Among 13 fluorine vacancies in crystals that contain fluorine, the search looks for one whose defect formation energy comes to 6.821 eV, give or take 0.100 eV, calculating candidates one by one with SevenNet-0 in SevenNet 0.13.0. What earlier calculations tell us about the maximum shift of a host atom of the candidates is summarised in this table.

| candidate | crystal structure | defect | max. shift of a host atom (Å) |
|---|---|---|---|
| Rb2SnF6 | P-3 | F vacancy, cell of 26 atoms | 0.5 |
| BaCdPF | P4/nmm | F vacancy, cell of 31 atoms | 0.2 |
| Na2CuF4 | P2_1/c | F vacancy (3-fold site), cell of 27 atoms | 0.4 |
| Na4CuPdF8 | P-1 | F vacancy (site 3 of 4), cell of 27 atoms | 1.0 |
| CaF2 | fluorite | F vacancy, cell of 23 atoms | 0.0 |
| CsRbClF | P4mm | F vacancy, cell of 31 atoms | 1.2 |
| H4NF | P6_3mc | F vacancy, cell of 35 atoms | 0.3 |
| BaZnBO3F | P-6 | F vacancy, cell of 27 atoms | 0.3 |
| MgCdF4 | Cmmm | F vacancy (4-fold site), +1.5% biaxial strain in the (010) plane, cell of 23 atoms | 0.4 |
| LiF | I4/mmm | F vacancy, −1.6% biaxial strain in the (001) plane, cell of 31 atoms | 0.2 |
| Ca3PbF8 | Pm-3m | F vacancy, cell of 23 atoms | 0.3 |
| NaAuF4 | I4/mcm | F vacancy, cell of 23 atoms | 0.2 |
| PbF2 | Pnma | F vacancy (3-fold site), cell of 23 atoms | 0.3 |

For fluorine vacancies in crystals that contain fluorine, previous calculations show that those with a larger maximum shift of a host atom usually have a lower defect formation energy, and the search makes use of this trend.

To start with, the F vacancy in MgCdF4 is calculated and gives 3.887 eV. The value lies below the target. A smaller maximum shift of a host atom is needed, and the F vacancy in CaF2, with 0.0 Å, gives 6.867 eV. The result sits close enough to the target to settle the matter, and the search ends with this crystal after two runs.